Finding the biaxial strain in the (0001) plane that gives CdPbSeS (R3m) a target density

The question here is at which biaxial strain in the (0001) plane the density of CdPbSeS (R3m) reaches 7.4 g/cm³, within 0.1 g/cm³, and we answer it with rev-vdW-DF2 calculations in VASP. Because runs can only be done at -1.5, 0, +1.5 and +3 %, the question has to be settled at one of these settings.

A first run at 0 % comes out at 7.2 g/cm³. Our current value is too low. Physics points the way here: stretching a crystal usually lowers its density. Following that, we moved to -1.5 % and obtained 7.4 g/cm³. This meets the tolerance, and the search is finished.